The question here is which share of Sn replaced by Ge gives SnTe (rock salt) a lattice parameter a of 5.8980 Å, within 0.0200 Å, and we settled it with PBEsol calculations in VASP 6.6.1. Calculations are available only at 0, 25, 50, 75 and 100 %, so the answer is limited to these settings.

At 25 %, the starting point, the result is 6.2019 Å. Since the value is too high and one run cannot tell which way to go, we checked 50 % as well and found 6.1079 Å. The last step helped but did not go far enough, so 100 %, further along, came next and gave 5.8994 Å. The target, 5.8980 Å, is thus reached within the tolerance after three runs, and the search ends.